### Biaxial strain in its plane required for a target film height in WS2 (single layer)

To find at which biaxial strain in its plane the film height of WS2 (single layer) comes to 3.44 Å, within 0.01 Å, we ran calculations with PBE in CP2K. The available settings are limited to -2, -1, 0, +1 and +2 %, and no runs are possible between or beyond them.

The search begins at 0 %. The result is 3.49 Å. The result is too high. To see which way to move, a second run is made at -1 %, giving 3.51 Å. A straight line through the last two runs reaches the target at about +2.5 %. The nearest available setting is +2 %, which gives 3.44 Å. The value falls within the tolerance of the target, which completes the search in three runs.

The table below lists every run described above, in the order in which they were carried out.

```
strain (%)  height (Å)
0                 3.49
-1                3.51
2                 3.44
```